A crystal with a formation energy of -0.39 eV/atom, within 0.06 eV/atom, was searched for among 8 crystals that contain iron. To this end, the formation energy was computed with SIESTA 5.4.2, using PBE, for one candidate at a time. The table below summarizes the mean atomic mass of the candidates, which was known prior to the search.

\begin{tabular}{lrr}
\hline
candidate & structure & mean atomic mass (u) \\
\hline
La2FeMoSi2 & P-4m2 & 80.96 \\
FeNi4Pd2Pt & P4mm & 87.32 \\
Zn4FeCu & P6/mmm & 63.49 \\
BaFe2SnO6 & P4/mmm & 46.37 \\
Fe3Ir3AsP2 & Pm & 97.90 \\
KScFe2O4 & P4/mmm & 32.47 \\
CrFeCo2P2 & P-62m & 47.94 \\
FeNi2Pt & P2/m & 92.08 \\
\hline
\end{tabular}

Candidates were selected with the help of earlier results for crystals that contain iron, which show that a higher mean atomic mass mostly coincides with a higher formation energy.

A value of -1.91 eV/atom was obtained for the first candidate, KScFe2O4. The result lay below the target. Accordingly, a candidate with a higher mean atomic mass was selected, namely FeNi4Pd2Pt (87.32 u), which gave -0.05 eV/atom. According to a linear estimate, the target corresponded to a mean atomic mass of about 77.29 u. The next candidate was La2FeMoSi2 (80.96 u), which gave -0.41 eV/atom. Agreement within the tolerance was thereby obtained, and the search among the crystals was ended after three runs.